Task: find which of 9 crystals that contain aluminium has a volume per atom of 22.61 Å³ within 0.80 Å³, calculating the volume per atom with PET-OMAD-S in UPET for one candidate at a time.

The table gives the known mean atomic mass for every candidate.

| candidate | structure | mean atomic mass (u) |
|---|---|---|
| InAlN2 | C2/m | 42.5 |
| Al5InAs3P3 | P1 | 47.3 |
| InAlSb2 | F-43m | 96.3 |
| Al2In3Sb5 | Cm | 100.7 |
| Sc3AlN4 | Pm-3m | 27.2 |
| AlB5Sb6 | P3m1 | 67.6 |
| AlGa2P3 | Cc | 43.2 |
| AlGaIn2P4 | P-4m2 | 56.3 |
| AlGa3Sb2As2 | Pmm2 | 78.7 |

In earlier results for crystals that contain aluminium, mean atomic masses and volumes per atom mostly rise together, a higher mean atomic mass going with a larger volume per atom. This guides the choice.

1. Start with AlGa2P3: 20.23 Å³.
2. Too low, hence Al5InAs3P3, with mean atomic mass 47.3 u, which is higher. It gives 22.38 Å³.

So this crystal is the one sought.